Finding the strain along [001] under uniaxial stress that gives MoGe2 (Pnma) a chosen mean nearest-neighbour distance

We want to find the strain along [001] under uniaxial stress at which MoGe2 (Pnma) has a mean nearest-neighbour distance of 2.6282 Å, give or take 0.0010 Å. To get there we run SevenNet-0 calculations in SevenNet. Keep in mind that runs are possible only at 0, +1, +2 and +3 %, and at no other setting.

The first run is at 0 %, and it gives 2.6109 Å. The value so far is too low. We know that stretching a crystal usually moves its atoms apart, so the next setting should be on the side this points to. That is +1 %, and it gives 2.6193 Å. A straight line through the two most recent points crosses the target at about +2.1 %. Running at the nearest setting, +2 %, gives 2.6287 Å. Close enough, so no further runs are needed.